## Target density of states near the Fermi level of Ti2Nb3Mo3 (Pmm2): search over biaxial strain in the (010) plane

For Ti2Nb3Mo3 (Pmm2), the biaxial strain in the (010) plane is to be found at which the density of states near the Fermi level equals 1.24 states/eV per atom to within 0.01 states/eV per atom. The question is answered by calculations with r2SCAN+rVV10, using VASP 6.6.1. All calculations were performed on structures previously relaxed with r2SCAN. No settings other than -1.2, 0, +1.2 and +2.4 % were considered in the calculations.

First, a run at 0 % is performed, giving 1.18 states/eV per atom. The result lies below the target. To find the direction, a second run is performed at -1.2 %, which yields 1.12 states/eV per atom. A straight line through the last two runs reaches the target at about +1.2 %. The nearest available setting is +1.2 %, which gives 1.21 states/eV per atom. A linear estimate through the last two results gives about +2.0 %. The closest available setting, +2.4 %, is used next and yields 1.24 states/eV per atom. The deviation from the target is within the tolerance. The search was therefore closed.